# Locating a desired value of formation energy among crystals that contain calcium

Among 13 crystals that contain calcium, a crystal with a formation energy of −3.12 eV/atom, within 0.10 eV/atom, was sought by calculating the formation energy of one candidate after another with MACE-MPA-0 in MACE.

For each candidate, the mean nearest-neighbour distance had already been calculated. These values are as follows.

| candidate | mean nearest-neighbour distance (Å) |
|---|---|
| CaSb2 (Cmcm) | 3.146 |
| Ca2TiTaO6 (P4/mmm) | 2.106 |
| Ca4ZrHf3S12 (Pm) | 2.578 |
| Ca3Ti2SnO9 (Cmmm) | 2.072 |
| CaZn2 (P6/mmm) | 2.803 |
| CaNi2Si2 (I4/mmm) | 2.471 |
| Ca3P2O8 (R-3m) | 1.729 |
| CaTi4Se8 (R-3m) | 2.596 |
| CaCoNiSb2 (I-4m2) | 2.667 |
| Ca2MgNi3H9 (P-3m1) | 1.871 |
| BaCaZr2O6 (P4/mmm) | 2.264 |
| Ca2ZrPbO6 (P4/mmm) | 2.257 |
| BaCaAl4Ga4 (Cmmm) | 2.777 |

Among crystals that contain calcium, a larger mean nearest-neighbour distance has in earlier results mostly gone with a higher formation energy, which served as a guide in choosing the next candidate. A calculation for Ca2MgNi3H9, the first candidate, yields −0.43 eV/atom. As the value is above the target, Ca3P2O8 is chosen next for its smaller mean nearest-neighbour distance of 1.729 Å, and it gives −3.03 eV/atom. This crystal is therefore the one that was sought, and the search ended there.